This section finds the pressure at which YGa2 (P6/mmm) has a mean nearest-neighbour distance of 2.6465 Å, within 0.0020 Å. The runs use r2SCAN in the unnamed code. Values can be obtained at 0, 1, 2 and 4 GPa, but not in between.

Starting at 0 GPa, the value is 2.6652 Å.

The result so far is too high. Since pressure usually brings the atoms closer together, the next setting is 2 GPa. It gives 2.6465 Å. With this, the target is reached. Two runs were needed in total.